To find which of 13 crystals that contain calcium has a longitudinal speed of sound of 4.01 km/s within 0.20 km/s, candidates are calculated singly with MACE-MPA-0 in MACE.

Below, each candidate is listed with its known mean atomic mass.

```
candidate	mean atomic mass (u)
CsCaYTe3 (Cmcm)	107.45
BaCaHf2O6 (Fm-3m)	63.04
BaCa3 (Fm-3m)	64.39
CaSiGe (R3m)	46.93
Ca3ZnO4 (R-3m)	31.20
SrCaGe2O6 (Pmma)	36.90
CaIn2C2 (P2/m)	58.75
Ca2ZnCdO4 (P-42m)	40.24
CaMgCr4O8 (F-43m)	28.60
Ca2LiReO6 (Fm-3m)	36.93
Ca2LiTl (Heusler)	72.87
CaGa5 (F-43m)	64.78
CaGe2 (I4/mmm)	61.78
```

For crystals that contain calcium, earlier results link the mean atomic mass to the longitudinal speed of sound: where the mean atomic mass is higher, the longitudinal speed of sound is mostly lower. The choice of candidates follows this.

The search starts with Ca2LiTl, which gives 3.35 km/s.

The result falls short of the target. BaCa3, whose mean atomic mass is lower at 64.39 u, follows and gives 3.12 km/s.

With BaCa3, the result moves the wrong way despite the rule of thumb, so the mean atomic mass does not explain everything. The search proceeds. Since the value is below the target, CaIn2C2 is chosen for its lower mean atomic mass of 58.75 u. Its result is 4.42 km/s.

A straight line through the last two results puts the target at a mean atomic mass of about 60.53 u. CaGe2 comes nearest among those left, at 61.78 u, and gives 3.93 km/s.

This is the crystal sought. The search took four runs.